Find the share of Cl replaced by Br for which the lattice parameter c of SrHCl (P4/nmm) equals 7.0641 Å, within 0.0100 Å. The calculations use PET-OMAD-S and run in UPET. The runs can be done at 0, 25, 50, 75 and 100 %. No other settings are possible.

At 75 %, the first calculation gives 7.0971 Å. The value is above the target. We do not yet know the direction. A second run at 50 % gives 7.0706 Å. That is within the tolerance, and no further run is needed.